Which of the crystals that contain arsenic has the wanted band gap: work so far

We are looking for a crystal among 9 crystals that contain arsenic whose band gap is 1.746 eV, to within 0.070 eV. Each candidate is calculated with r2SCAN+D3(BJ) in VASP 6.6.1, one after the other. The crystal structures were relaxed beforehand with r2SCAN, a different method from the one used for these values. The mean atomic mass is already known for each candidate and is listed in the table below.

```
candidate	structure	mean atomic mass (u)
Al3GaIn2As3P3	Cm	58.17
In6As5P	Cm	91.21
Al6As5P	Cm	47.29
AlGa2As3	Pm	65.20
In4AsN3	Pmm2	72.03
Ga6As5P	Cm	68.66
AlGa2Sb2As	F222	80.81
ZnSnAsP	Pmm2	72.50
Al4SbAs2P	P3m1	51.31
```

A useful guide comes from earlier results for crystals that contain arsenic: where the mean atomic mass is higher, the band gap is mostly smaller.

The search begins with Al4SbAs2P, with a band gap of 0.908 eV. Too low. We therefore moved to a lower mean atomic mass and took Al6As5P, with 47.29 u. It yields 1.780 eV. This is within the tolerance, so this crystal is the one sought.